### The surface energy of films with (001) faces that contain platinum and a search for a chosen value

The task is to pick, from 13 films with (001) faces that contain platinum, one with a surface energy of 1.41 J/m², allowing 0.06 J/m² either way. The surface energy of each candidate is calculated with EAM in LAMMPS 22 Jul 2025, one at a time.

The table below lists the mean nearest-neighbour distance for each candidate, taken from earlier calculations.

```
candidate      crystal structure    film  mean nearest-neighbour distance (Å)
Au8Pt(001)                I4/mmm   8.1 Å                               2.7530
Pt(001)                      fcc  17.6 Å                               2.7300
AuPt3(001)                  C2/c   9.1 Å                               2.7564
Ni3CuPt2(001)               P2/m  18.7 Å                               2.5189
Fe2CoPt(001)                Cmcm   6.1 Å                               2.4355
Co3Ni2Pt(001)           I4_1/amd  10.5 Å                               2.5141
Ag2Pt3(001)                 C2/m   4.5 Å                               2.6986
Pd2Pt3(001)                 C2/m   4.4 Å                               2.6674
Pd2Pt(001)                I4/mmm  17.8 Å                               2.7329
Al2Cu2Pt(001)               C2/m  13.4 Å                               2.5925
Pd3Pt2(001)                 Immm  20.9 Å                               2.7076
CoNiPt(001)                 P2/m  19.2 Å                               2.5147
Pt2Mo(001)                  Immm   8.3 Å                               2.6668
```

A useful guide here comes from earlier results for films with (001) faces that contain platinum. In these, a larger mean nearest-neighbour distance is mostly found together with a lower surface energy, and we chose candidates accordingly. We begin the search with AuPt3(001) and obtain a surface energy of 1.07 J/m². That lies below the target, so we move to Pt2Mo(001), which has a smaller mean nearest-neighbour distance of 2.6668 Å. The calculation gives 2.27 J/m². A straight line through the last two results puts the target at a mean nearest-neighbour distance of about 2.7310 Å. Of the candidates left, Pt(001) comes nearest, with 2.7300 Å, and it gives 1.65 J/m². The last two results define a straight line, which meets the target at a mean nearest-neighbour distance of about 2.7545 Å. Of the remaining candidates, Au8Pt(001) with 2.7530 Å is nearest to this, and it gives 1.10 J/m². Drawing a straight line through the last two results, we expect the target near a mean nearest-neighbour distance of 2.7400 Å. The closest remaining candidate is Pd2Pt(001) (2.7329 Å), which yields 1.39 J/m². That matches the target of 1.41 J/m², and so this crystal is the one sought. The search took five runs in total.